To find the strain along [0001] under uniaxial stress at which the transverse strain of MgSnAs2 (R3m) comes to -0.267 % (within 0.060 %), I did a series of PBEsol calculations with SIESTA 5.4.2. Keep in mind that the calculations can only be done at -3, -1.5, +1.5 and +3 %.

The run at +3 % came first, with -0.573 %.

With the current value too low, and given that a crystal that is stretched in one direction usually shrinks across it, the sensible next step was -1.5 %. It produced 0.314 %.

A linear estimate from the last two runs gives about +1.4 %. Running at +1.5 %, the nearest setting available, gave -0.301 %.

With that, the target of -0.267 % is met within the tolerance, and the search is done.